In this example we search for a value of the biaxial strain in the (0001) plane. At that value, the band gap of WMoSe3S (P3m1) should be 0.49 eV, give or take 0.01 eV. We use PBE+D3(BJ) in VASP for every run. Keep in mind that only a few settings are available. They are -3, -1.5, 0, +1.5 and +3 %.

At 0 %, the first calculation yields 0.47 eV.

This value is too low. One run does not tell us which way to go. So we make a second run at -3 %, which gives 0.52 eV.

From the last two runs, a linear estimate gives about -1.2 %. The nearest available setting is -1.5 %. It yields 0.49 eV.

This value lies within the tolerance. The search ends after three runs.